To find a crystal among 9 crystals that contain mercury whose Debye temperature equals 139.32 K within 2.00 K, we calculated the Debye temperature candidate by candidate using r2SCAN in VASP. Values of the volume per atom for all candidates are available from earlier calculations and are listed below.

```
candidate    structure  volume per atom (Å³)
Ag2HgSiTe3S         Cm                 29.36
CdHg4S5           Imm2                 26.02
Be3HgSeS3         P3m1                 17.56
CdHg4Se5          Imm2                 29.54
GaHgSbTe           R3m                 31.95
Au2HgSiTe4       I-42m                 30.94
Hg2TeS           I-42d                 30.53
CdHg4Te5          Imm2                 35.53
GaAgHg2Se3S         Cm                 26.28
```

Earlier results for crystals that contain mercury show that those with a larger volume per atom mostly have a lower Debye temperature, and this trend guided the choice among the candidates.

1. For the first candidate, CdHg4S5, we obtain a Debye temperature of 168.06 K.
2. As the value lies above the target, the search continued with Ag2HgSiTe3S, which has a larger volume per atom of 29.36 Å³ and gives 153.97 K.
3. Going by a linear estimate through the last two results, the target lies at a volume per atom near 32.83 Å³. Among the remaining crystals, GaHgSbTe is closest with 31.95 Å³, and it gives 190.25 K.
4. Against the rule of thumb, GaHgSbTe yields a value further from the target, so the volume per atom alone cannot account for the trend. We continued with the candidates still left. As the value lies above the target, the search continued with CdHg4Te5, which has a larger volume per atom of 35.53 Å³ and gives 140.01 K.

This candidate is accordingly the crystal in question, which brought the search to an end.